## Search for the biaxial strain in the (001) plane that gives GeSn2C (P-4m2) the wanted density

Using GPAW 26.7.0 with PBE, a series of runs for GeSn2C (P-4m2) was made to locate the biaxial strain in the (001) plane that gives a density of 6.00 g/cm³ to within 0.01 g/cm³. Runs are restricted to -2, -1, 0, +1 and +2 %.

The search begins at 0 %, where the result is 5.94 g/cm³. It is known that stretching a crystal usually lowers its density. With the current value too low, -1 % is chosen next and yields 6.00 g/cm³. With this value inside the tolerance, the search is complete.